The biaxial strain in the (010) plane needed for a chosen band gap in WMo3Te8 (Imm2)

For WMo3Te8 (Imm2), which biaxial strain in the (010) plane brings the band gap to 0.72 eV, within 0.01 eV? We calculate it with rev-vdW-DF2, using VASP. The available runs are at 0, +1, +2 and +3 % only.

The first calculation is at +1 %, and it gives 0.69 eV. This is below the target, and one run is not enough to know which way to move. At 0 % the result is 0.73 eV. That is inside the tolerance. No further runs are needed. For exactly 0.72 eV, interpolation gives a setting of about +0.25 %.